Question: which biaxial strain in the (11-20) plane gives ZnHgSe2 (R3m) a volume per atom of 27.6 Å³, within 0.1 Å³? It is answered by runs with PBE in CP2K. At settings other than 0, +0.8, +1.6 and +2.4 %, no runs are possible.

Run one is made at 0 % and gives 27.1 Å³. So far the result is too low, and stretching a crystal usually gives it more volume. This points to +0.8 % as the next setting. It gives 27.4 Å³. By a linear estimate from the last two runs, the target lies near +1.33 %. The closest setting available, +1.6 %, gives 27.6 Å³. The search therefore ends here, after three runs, with a result close enough to 27.6 Å³.